From a set of 12 crystals of space group P-43m, a crystal with a net spin moment per atom of 0.38 μB is sought, with a tolerance of 0.04 μB. The net spin moment per atom is computed for one candidate at a time using PBEsol in the unnamed plane-wave code. For all candidates, the volume per atom has already been calculated. The values are collected below.

```
candidate	volume per atom (Å³)
Mn4FeRh7Si4	12.632
CrReO4	13.429
MnCd3Te4	32.982
Li3CrS4	25.044
Fe4N	10.452
Mg3Fe3As4	18.086
Mn4Fe7RhSi4	10.819
V4Fe7RhSi4	11.066
Fe7RhRe4Si4	11.965
Pa4S7O	20.762
FeCu3Se4	20.003
FeCu3S4	18.142
```

Among crystals of space group P-43m, a larger volume per atom has mostly been found together with a smaller net spin moment per atom in earlier results, and the search is directed accordingly.

The first candidate is Mn4Fe7RhSi4, whose net spin moment per atom comes out as 0.81 μB.

The value lies above the target. The search therefore moves to Mg3Fe3As4, whose volume per atom of 18.086 Å³ is larger, and obtains 0.43 μB.

A linear estimate from the two most recent results puts the target near a volume per atom of 19.042 Å³. The nearest remaining candidate is FeCu3S4 (18.142 Å³), which yields 0.38 μB.

This is the crystal that was sought, and the search concludes here.